This entry records a search for the strain along [010] under uniaxial stress that brings the band gap of Sn2OF5 (C2/m) to 3.138 eV, with a tolerance of 0.005 eV. Each run uses HSE06@PBE in GPAW. The geometries come from an earlier relaxation with r2SCAN. Runs can be carried out at -2.4, -1.2, 0, +1.2 and +2.4 %, and nowhere in between.

The initial calculation, at -1.2 %, returns 3.191 eV. The value is above the target. One run alone does not indicate the direction, so a second is made at 0 %, giving 3.161 eV. On a linear estimate from the two latest runs, the target lies near +0.9 %. The nearest setting is +1.2 %, giving 3.140 eV. That is close enough to the target of 3.138 eV, and the search stops after three runs.